We searched among 11 films that contain tungsten for one with a density of states near the Fermi level of 0.68 states/eV per atom, within 0.02 states/eV per atom, calculating the density of states near the Fermi level of one candidate at a time with PBE in GPAW.

From earlier calculations, the mean nearest-neighbour distance was available for all candidates, as shown here.

| candidate | crystal structure | film | mean nearest-neighbour distance (Å) |
|---|---|---|---|
| Ta2W5Si5Ge3(110) | – | 12 Å, Ta at the surface | 2.5846 |
| Nb3W2Mo(11-20) | P3m1 | 6.8 Å | 2.7350 |
| NbWMo(001) | Cmcm | 11.4 Å | 2.7168 |
| WSiGe(100) | – | 8 Å, Ge at the surface | 2.5992 |
| W2MoSi3Ge3(010) | Cm | 4.6 Å | 2.5447 |
| TaWMo(11-20) | P3m1 | 6.8 Å | 2.7144 |
| Nb4W2C3(10-10) | – | 8 Å, W at the surface | 2.1312 |
| WMoSi4(110) | Cmme | 7.9 Å | 2.4765 |
| WMoC2(100) | Imm2 | 4.4 Å | 2.0829 |
| TiGa6W(010) | C2/m | 5.7 Å | 2.6744 |
| WSiC2(10-10) | P6_3mc | 10.8 Å | 1.9004 |

The choice was guided by earlier results for films that contain tungsten: among them, a larger mean nearest-neighbour distance mostly came with a higher density of states near the Fermi level.

1. For the first candidate, Nb3W2Mo(11-20), the calculation gave 1.06 states/eV per atom.
2. Being too high, the result led to the choice of Nb4W2C3(10-10), a crystal with a smaller mean nearest-neighbour distance of 2.1312 Å, which yielded 0.75 states/eV per atom.
3. A straight line through the last two results put the target at a mean nearest-neighbour distance of about 1.9949 Å. Of the remaining candidates, WMoC2(100) came nearest, at 2.0829 Å, and gave 0.69 states/eV per atom.

This crystal met the target within the tolerance, and the search ended after three runs.